Exercise: find the biaxial strain in the (001) plane for which the volume per atom of KVCuN2 (P-4m2) equals 14.73 Å³ to within 0.02 Å³. We use PBEsol, as implemented in VASP 6.6.1. Only the settings -1.5, -1, -0.5 and 0 % are available for the calculations.

At 0 %, the calculation gives 14.97 Å³. The value so far is too high. We know that stretching a crystal usually gives it more volume. This tells us which side to search. The next setting is -1 %, and it gives 14.74 Å³. The result agrees with the target 14.73 Å³ within the tolerance. We stop after two runs.